Calculations with VASP 6.6.1 at the PBEsol level are used to find the biaxial strain in the (0001) plane at which ZnHgSeS (R3m) has a strain normal to the plane of 1.28 % ± 0.20 %. The permitted settings are -3, -1.5, +1.5 and +3 %. No other values can be requested.

The search starts at +1.5 %, which gives -1.15 %. The current value is too low. Since a crystal that is stretched in a plane usually gets thinner across it, the next setting is -1.5 %, which gives 1.17 %. This value meets the target within the tolerance, and the search is finished after two runs.